We want to find the share of Ge replaced by Sn at which Ga2Co3Ge2 (Immm) has a quasiparticle mass enhancement of 1.48, within 0.01. The runs are done with PBEsol+DMFT in w2dynamics 1.1.5 on the bands of Quantum ESPRESSO 7.5. Before the calculations, all structures were relaxed with a different method, r2SCAN. DMFT describes the paramagnet at 600 K. Keep in mind that calculations are available only at 0, 25, 50, 75 and 100 %, so the answer has to be one of these settings.

We start at 75 % and obtain 1.50. This is too high, and one run does not tell us which way to go. A second run at 25 % gives 1.42.

The results at 25 % and 75 % lie on either side of the target. A run at 50 %, between the two, gives 1.48. The target is met within the tolerance, and the search is complete.